The task is to find, among 11 crystals that contain lanthanum, one whose density of states near the Fermi level is 0.65 states/eV per atom, within 0.02 states/eV per atom. Candidates are calculated one after another with PBEsol in SIESTA. The candidates and their volume per atom, as found in earlier calculations, are these:

```
candidate,volume per atom (Å³)
LaNi2As2 (I4/mmm),16.975
La2PtSiO6 (R-3),12.037
LaWO4 (Cmmm),14.287
NaLaSi4 (Pmmm),20.884
LaMnAu2 (P4/mmm),20.107
LaGa2Pt3 (P6/mmm),18.065
LaNi2Sn2 (I4/mmm),20.426
Li3La (Fm-3m),25.484
LaSi (Pnma),24.877
LaGe2 (P6/mmm),23.573
LaTaCoAu (Amm2),20.019
```

The choice is guided by earlier results for crystals that contain lanthanum, where a larger volume per atom mostly went along with a higher density of states near the Fermi level. For LaNi2Sn2, the first crystal calculated, the density of states near the Fermi level is 0.82 states/eV per atom. The last value is too high. A smaller volume per atom points to LaNi2As2, at 16.975 Å³, which gives 0.45 states/eV per atom. Following a straight line through the last two points, we look for a volume per atom near 18.840 Å³. That leads to LaGa2Pt3 (18.065 Å³), with a result of 0.36 states/eV per atom. LaGa2Pt3 does not follow the rule of thumb: its result lies further from the target. Other things besides the volume per atom matter, and the search continues. Because the result is too low, LaMnAu2 is calculated next. Its volume per atom of 20.107 Å³ is larger, and it yields 0.63 states/eV per atom. LaMnAu2 meets the target with 0.63 states/eV per atom, after four runs.